Among 11 crystals that contain aluminium, we look for a minimum direct gap of 1.752 eV within 0.200 eV, running PBEsol+D3 calculations in SIESTA 5.4.2 for one candidate at a time. Earlier calculations provide the volume per atom of each candidate, listed below.

| candidate | structure | volume per atom (Å³) |
|---|---|---|
| AlP | wurtzite | 20.47 |
| AlInAs2 | R3m | 25.41 |
| AlGaO3 | R-3 | 9.13 |
| Al2O3 | R3m | 9.05 |
| Al2TeSe | R3m | 27.44 |
| LaAlO3 | cubic perovskite | 10.67 |
| Al2O3 | R-3 | 8.93 |
| AlAgS2 | R-3m | 18.99 |
| Rb2KAlF6 | Fm-3m | 15.92 |
| Al3As2P | I-4m2 | 22.09 |
| AlGa3P4 | P-4m2 | 20.23 |

Earlier results for crystals that contain aluminium show that those with a larger volume per atom mostly have a smaller minimum direct gap, and this guides the choice.

1. The search begins with Al2O3 (R-3). Its minimum direct gap is 5.831 eV.
2. The last value lies above the target, so the next candidate needs a larger volume per atom. We choose Al3As2P (22.09 Å³), which gives 1.751 eV.

The result identifies this crystal as the one sought, which completes the search.